**A target formation energy among crystals of space group R3**

Which of 8 crystals of space group R3 reaches a formation energy of -0.19 eV/atom, within 0.03 eV/atom? PBE calculations in GPAW 26.7.0 test one candidate at a time.

Earlier calculations already provide the mean nearest-neighbour distances of the candidates, shown here:

| candidate | mean nearest-neighbour distance (Å) |
|---|---|
| Al8AsP7 | 2.35 |
| Zr3Ge3N8 | 1.92 |
| MgTi2CdO6 | 1.92 |
| Co3IrSi4 | 2.35 |
| Ru4SiPb3 | 2.53 |
| Co3NiGe4 | 2.39 |
| ZnCuPb2O6 | 2.08 |
| Co3NiSn4 | 2.61 |

The choice is guided by earlier results for crystals of space group R3: a larger mean nearest-neighbour distance has mostly come with a higher formation energy. First up is MgTi2CdO6, at -2.56 eV/atom. The result is too low. Next comes Co3NiSn4, whose mean nearest-neighbour distance is larger (2.61 Å). It gives 0.04 eV/atom. From the last two results, a straight line points to a mean nearest-neighbour distance near 2.55 Å. Ru4SiPb3 is nearest among those left, with 2.53 Å, and gives 0.32 eV/atom. Moving away from the target, Ru4SiPb3 shows that mean nearest-neighbour distance is not the only factor. The search goes on. To come down, the next choice is Co3NiGe4, whose mean nearest-neighbour distance of 2.39 Å is smaller. It gives -0.19 eV/atom. The result meets the target of -0.19 eV/atom, which ends the search with this crystal.